# Screening of crystals that contain gallium for a target formation energy

Among 10 crystals that contain gallium, a crystal with a formation energy of -2.756 eV/atom (tolerance 0.060 eV/atom) was sought. Each candidate was calculated in turn with PBEsol in Quantum ESPRESSO 7.5. The mean atomic mass of each candidate was already known and is listed below.

```
candidate      structure  mean atomic mass (u)
Ga4SbAs2P          P-42m                    73
Nb2GaC          P6_3/mmc                    67
Al4GaSb4P            R3m                    70
Al3GaIn2As3N3         Cm                    54
NbGaF6               R-3                    35
Al6GaSbAs6            Cm                    57
Al3GaAs2P2         P-4m2                    45
Al3Ga5P4N4            P1                    38
Al3GaSb3As            Cm                    74
InGaZnO4             R3m                    45
```

Among crystals that contain gallium, earlier data showed mean atomic mass and formation energy mostly rising together: a higher mean atomic mass usually meant a higher formation energy. Candidates were picked accordingly.

The first candidate was Al3GaAs2P2, with a formation energy of -0.454 eV/atom. To bring the value down, a lower mean atomic mass was needed. NbGaF6, at 35 u, was calculated and returned -2.762 eV/atom. This crystal matched the requirement, and the search ended after two runs.